Finding the pressure that gives PbSe (CsCl type) a chosen Fermi velocity

At which pressure does the Fermi velocity of PbSe (CsCl type) reach 6.542 ×10⁵ m/s, within 0.090 ×10⁵ m/s? We answer this with calculations using HSE06 in the unnamed plane-wave code. The calculations can be done only at 0, 2, 4 and 6 GPa.

A first run at 2 GPa gives 5.760 ×10⁵ m/s. This value is too low. One run does not show which way to go. So we make a second run at 6 GPa. It gives 6.708 ×10⁵ m/s. The target lies between the results at 2 GPa and 6 GPa. So the next run is at 4 GPa, between the two. It gives 6.260 ×10⁵ m/s. The settings 4 GPa and 6 GPa sit next to each other, and 6.542 ×10⁵ m/s lies between their results. The tolerance is not met by either. The nearest result is 6.708 ×10⁵ m/s, from 6 GPa. A straight line through both results crosses 6.542 ×10⁵ m/s at about 5.3 GPa.